Among 11 crystals of space group I4_1/a that contain oxygen, a crystal with a minimum direct gap of 2.53 eV, within 0.08 eV, is sought. Each candidate is calculated in turn with PBE using CP2K.

Earlier calculations give the following values of formation energy for the candidates.

\begin{tabular}{lr}
\hline
candidate & formation energy (eV/atom) \\
\hline
KIO4 & -0.5149 \\
TaO2 & -2.6806 \\
TaBiO4 & -2.1448 \\
HfSiO4 & -3.0933 \\
ScNbO4 & -3.0329 \\
NaIO4 & -0.4375 \\
CaWO4 & -2.7234 \\
TaAlO4 & -2.8798 \\
ZrSiO4 & -3.0254 \\
LiIO4 & -0.4139 \\
RbIO4 & -0.5156 \\
\hline
\end{tabular}

Among crystals of space group I4_1/a that contain oxygen, those with a higher formation energy have mostly had a smaller minimum direct gap in earlier results, and the search uses this as a guide.

The calculation for ZrSiO4, chosen first, gives a minimum direct gap of 4.23 eV. The value lies above the target, so TaBiO4, whose formation energy is higher at -2.1448 eV/atom, is calculated next. It gives 3.64 eV. Linear estimation from the last two results places the target near a formation energy of -0.4881 eV/atom. The closest remaining candidate is KIO4, at -0.5149 eV/atom, which gives 2.57 eV. This crystal therefore meets the criterion, and the search stops after three runs.